**GaN (wurtzite) and its density: a scan of biaxial strain in the (11-20) plane**

To find the biaxial strain in the (11-20) plane giving GaN (wurtzite) a density of 5.81 g/cm³ (tolerance 0.02 g/cm³), a series of PET-OMat-S calculations was carried out in UPET 0.3.1. Calculations are available only at 0, +1.2, +2.4 and +3.6 %.

The search begins at +3.6 %, which gives 5.60 g/cm³. At this stage the result is too low. It is known that stretching a crystal usually lowers its density, so the search moved to +1.2 %, which gave 5.81 g/cm³. The run at +1.2 % gives 5.81 g/cm³, which meets the target of 5.81 g/cm³. This took two runs in all.